# Zn3BeTe4 (P-43m): reaching a target mean nearest-neighbour distance by varying the biaxial strain in the (111) plane

Search for Zn3BeTe4 (P-43m): at what biaxial strain in the (111) plane is the mean nearest-neighbour distance equal to 2.509 Å, within 0.001 Å? Each run is a PBEsol calculation in the unnamed plane-wave code. Runs are available only at -0.75, 0, +0.75 and +1.5 %.

At 0 %, the first run gives 2.520 Å. Current value: too high. It is known that stretching a crystal usually moves its atoms apart. That points to -0.75 %, which gives 2.509 Å. This meets the target of 2.509 Å. No further runs.